# On the density of states near the Fermi level of crystals of space group P4mm that contain ruthenium and the search for a target value

A crystal with a density of states near the Fermi level of 1.151 states/eV per atom within 0.030 states/eV per atom is sought among 8 crystals of space group P4mm that contain ruthenium. The calculations, performed one candidate at a time, employ PBE in SIESTA.

Previously calculated values of the mean nearest-neighbour distance are available for all candidates and are reported in the table that follows.

| candidate | mean nearest-neighbour distance (Å) |
|---|---|
| TiAlPtRu | 2.66 |
| TiTaAlRu | 2.72 |
| TiCuRuW | 2.61 |
| Al3CoNiRu | 2.52 |
| TaAlCoRu | 2.62 |
| TiPtRuW | 2.61 |
| PtRhRu2 | 2.68 |
| NbAlCoRu | 2.62 |

As earlier results for crystals of space group P4mm that contain ruthenium show, candidates whose mean nearest-neighbour distance is larger usually have a density of states near the Fermi level that is higher as well. The search is steered by this trend.

The initial candidate, Al3CoNiRu, returns a density of states near the Fermi level of 0.418 states/eV per atom.

This result is too low, so a crystal with a larger mean nearest-neighbour distance is chosen next: TiAlPtRu, with a mean nearest-neighbour distance of 2.66 Å. It gives 0.509 states/eV per atom.

The result being too low, the search proceeds to TiTaAlRu, whose mean nearest-neighbour distance of 2.72 Å is larger. It returns 1.135 states/eV per atom.

With this result, the desired crystal has been found after three runs in total.